# Screening chlorine-doped crystals that contain sulfur for a specified substitution energy

Which of 9 chlorine-doped crystals that contain sulfur has a substitution energy of 0.627 eV, within 0.030 eV? The substitution energy is calculated with PET-OMat-S+D3(BJ) in UPET, one candidate at a time.

Earlier calculations provide the change in volume per atom listed below for each candidate.

\begin{tabular}{lrrr}
\hline
candidate & crystal structure & defect & change in volume (\%) \\
\hline
Mo2SeS3 & P3m1 & Cl-doped, cell of 24 atoms & 0.5 \\
Ga2In2Se3S & P3m1 & Cl-doped, cell of 32 atoms & 1.7 \\
W2SeS3 & P3m1 & Cl-doped, cell of 24 atoms & -0.6 \\
Pt3SnSe2S6 & P3m1 & Cl-doped, cell of 36 atoms & 0.0 \\
HfSnSeS3 & P3m1 & Cl-doped, cell of 24 atoms & -0.5 \\
WMo3Se3S5 & Pm & Cl-doped, cell of 24 atoms & -0.3 \\
GaCuTeS & I2\_12\_12\_1 & Cl-doped, cell of 32 atoms & 2.5 \\
WMo3Se5S3 & P3m1 & Cl-doped, cell of 36 atoms & 0.6 \\
TiSn2Se5S & P3m1 & Cl-doped, cell of 36 atoms & -0.5 \\
\hline
\end{tabular}

Within chlorine-doped crystals that contain sulfur, earlier results show change in volume per atom and substitution energy mostly rising together, a larger change in volume per atom with a higher substitution energy. This guides the search.

First candidate: Cl-doped Mo2SeS3. Its substitution energy comes out as 0.500 eV. The value falls short of the target, so the next candidate has a larger change in volume per atom. Cl-doped WMo3Se5S3, at 0.6 %, gives 0.560 eV. The result lies below the target, so Cl-doped Ga2In2Se3S is tried next, as its change in volume per atom is larger (1.7 %). It gives 0.164 eV. Contrary to the rule of thumb, the result for Cl-doped Ga2In2Se3S moved away from the target, which shows that change in volume per atom is not all that counts. To bring the result up, we pick a crystal with a larger change in volume per atom, namely Cl-doped GaCuTeS (2.5 %), and obtain 0.635 eV. This meets the target within the tolerance, so the search ends here with this crystal.